### Si5Ge3Sn2 (R3m): finding the strain along [0001] under uniaxial stress that gives the wanted mean nearest-neighbour distance

This page records a search for the strain along [0001] under uniaxial stress that brings the mean nearest-neighbour distance of Si5Ge3Sn2 (R3m) to 2.4592 Å (tolerance 0.0020 Å), using r2SCAN in VASP 6.6.1. I have -2.4, -1.2, 0, +1.2 and +2.4 % to choose from when setting up runs, and nothing in between.

I began with 0 % and got 2.4365 Å.

The result so far is too low. Since stretching a crystal usually moves its atoms apart, I moved to +2.4 %, which gives 2.4599 Å.

That is within the tolerance, so the search ends here.